Which of 11 crystals of space group Immm has a longitudinal speed of sound of 5.29 km/s, within 0.08 km/s? The longitudinal speed of sound is calculated with PET-OMat-S in UPET 0.3.1, one candidate at a time.

We start from earlier calculations of the mean nearest-neighbour distance. The table gives it for every candidate.

| candidate | mean nearest-neighbour distance (Å) |
|---|---|
| Hf2TaC3 | 2.276 |
| Pt2Os | 2.714 |
| Mg6SiGe2 | 2.761 |
| Co2Ni3 | 2.457 |
| Y2Se3 | 2.858 |
| Co2IrSi6 | 2.350 |
| ZrHf4N5 | 2.256 |
| Mn2Pt | 2.688 |
| ScZr2N3 | 2.274 |
| MnCoNi5Pt | 2.505 |
| Hf3Ti2N5 | 2.187 |

We rely on a trend seen in crystals of space group Immm. There, the longitudinal speed of sound is mostly lower when the mean nearest-neighbour distance is larger. The trend applies only to crystals of space group Immm.

Hf2TaC3 is calculated first and gives 6.18 km/s. This is too high. The next candidate should have a larger mean nearest-neighbour distance. Co2Ni3, at 2.457 Å, gives 5.90 km/s. A linear estimate from the last two results points to a mean nearest-neighbour distance of about 2.851 Å. The closest candidate left is Y2Se3, with 2.858 Å. Its result is 3.90 km/s. Drawing a straight line through the last two points gives a mean nearest-neighbour distance near 2.579 Å. MnCoNi5Pt, at 2.505 Å, is the nearest remaining choice. It yields 5.30 km/s. This is within the tolerance. The search is complete.